### Biaxial strain in the (001) plane and the strain normal to the plane of Nb2CN (P4/mmm)

This section determines the biaxial strain in the (001) plane at which the strain normal to the plane of Nb2CN (P4/mmm) reaches 0.511 %, within 0.050 %. The question is answered by calculations with r2SCAN in the unnamed plane-wave code. Calculations can be performed only at the following settings: -1, -0.5, +0.5 and +1 %.

A first calculation is carried out at -0.5 % and returns 0.261 %. It is known that a crystal that is stretched in a plane usually gets thinner across it. As the value at this stage is too low, the search proceeds to -1 %, which gives 0.513 %. With this result the target of 0.511 % is met within the tolerance, and the search is complete.